Finding the pressure that gives MgGe2SnO4 (I4mm) the wanted density

The question is at which pressure the density of MgGe2SnO4 (I4mm) reaches 4.788 g/cm³, within 0.009 g/cm³. I answered it with rev-vdW-DF2 calculations in VASP. For reference, the setup only allows runs at 0, 0.5, 1, 1.5 and 2 GPa.

The first run, at 0 GPa, gives 4.720 g/cm³. As the value is too low and pressure raises the density, the search shifts to 0.5 GPa. That run gave 4.768 g/cm³. Still not there, though the change went the right way. The next run, at 1 GPa, gives 4.814 g/cm³. No setting hits the target here. 0.5 GPa and 1 GPa are neighbours, and 4.788 g/cm³ lies between their results, but neither lands within the tolerance. The closest is 0.5 GPa, with 4.768 g/cm³. A straight line between the two results reaches 4.788 g/cm³ at about 0.72 GPa.